# Screening crystals that contain barium for a target value of formation energy

This section follows a search among 10 crystals that contain barium for a formation energy of -2.938 eV/atom, within 0.100 eV/atom, in which the candidates are calculated one at a time with r2SCAN in GPAW 26.7.0. Earlier calculations provide the volume per atom for every candidate, as collected below.

```
candidate                  volume per atom (Å³)
Ba3SrCa2Mo2O12 (P-4m2)                   14.637
BaSi2 (CdI2 type)                        25.738
BaBe2As2 (I4/mmm)                        19.995
BaO2 (I4/mmm)                            16.829
Ba2HgH6 (I4/mmm)                         15.212
Ba2AgSb (Heusler)                        36.367
BaAlGe (P-6m2)                           28.637
Ba2MgWO6 (Fm-3m)                         13.433
BaSrNb2O6 (P4/mmm)                       13.435
BaGeO3 (cubic perovskite)                12.115
```

Among crystals that contain barium, a larger volume per atom has mostly gone together with a higher formation energy in earlier results. The search makes use of this tendency.

We begin with BaSrNb2O6, for which the calculation gives -3.104 eV/atom.

The value is below the target, and the next candidate is therefore Ba3SrCa2Mo2O12, whose volume per atom of 14.637 Å³ is larger. Its result is -2.906 eV/atom.

That agrees with -2.938 eV/atom within the tolerance, so this crystal is the one we were looking for.